## Which pressure brings the mean nearest-neighbour distance of Sc3InO6 (Pm) to a set value

Using PBE in GPAW, we calculate the mean nearest-neighbour distance of Sc3InO6 (Pm) at several values of the pressure until it reaches 2.0474 Å, within 0.0030 Å. Here the available settings are 0, 2, 4 and 8 GPa, and results exist for no others.

The search opens with a run at 2 GPa, which gives 2.0595 Å.

As the value we have is too high, we use the fact that pressure usually brings the atoms closer together to decide where to go next. This points to 4 GPa, for which the calculation gives 2.0525 Å.

Since the last step helped without reaching the target, we continue in the same direction to 8 GPa. The result is 2.0379 Å.

The search therefore stops without success. The results for 4 GPa and 8 GPa, two neighbouring settings, enclose 2.0474 Å, but neither is within the tolerance. We report 4 GPa as the closest, with 2.0525 Å, and note that a straight line between the two results reaches the target at about 5.4 GPa.

In order of execution, the runs just described are summarised below.

| pressure (GPa) | mean nearest-neighbour distance (Å) |
|---|---|
| 2 | 2.0595 |
| 4 | 2.0525 |
| 8 | 2.0379 |